**Determination of the biaxial strain in the (0001) plane that yields a target mean nearest-neighbour distance in Y2GaInO6 (P-6m2)**

We determine the biaxial strain in the (0001) plane at which the mean nearest-neighbour distance of Y2GaInO6 (P-6m2) reaches 2.0580 Å to within 0.0005 Å, using PBEsol calculations performed with VASP 6.6.1. In the present work, only the settings -2, -1, 0, +1 and +2 % were accessible to calculation.

We begin at 0 %, which gives 2.0589 Å. The current value is too high. As stretching a crystal usually moves its atoms apart, the appropriate next setting is −2 %, for which the calculation returned 2.0541 Å. The target is located between the runs at −2 % and 0 %. Accordingly, −1 % is tried next and gives 2.0564 Å. Results for the neighbouring settings −1 % and 0 % lie on either side of the target of 2.0580 Å, and neither is within the tolerance. The best available setting is thus 0 %, which gives 2.0589 Å. Interpolating linearly between the two results yields an estimate of about −0.4 %.

All runs described above are collected in the table below, in chronological order.

| strain (%) | mean nearest-neighbour distance (Å) |
|---|---|
| 0 | 2.0589 |
| −2 | 2.0541 |
| −1 | 2.0564 |